**Adjustment of biaxial strain in the (100) plane to reach the required density of Al3FeCo4 (P4/mmm)**

The objective was a density of 6.559 g/cm³ (tolerance 0.010 g/cm³) for Al3FeCo4 (P4/mmm), adjusted through the biaxial strain in the (100) plane. Runs were done in MACE with MACE-MPA-0. Runs were possible only at 0, +1, +2 and +3 %.

At 0 %, the initial run yielded 6.633 g/cm³.

Because stretching a crystal usually lowers its density, and because the value so far was too high, the search continued with +1 %. This run gave 6.560 g/cm³. The run at +1 % gave 6.560 g/cm³, which met the target of 6.559 g/cm³. In total, two runs were needed.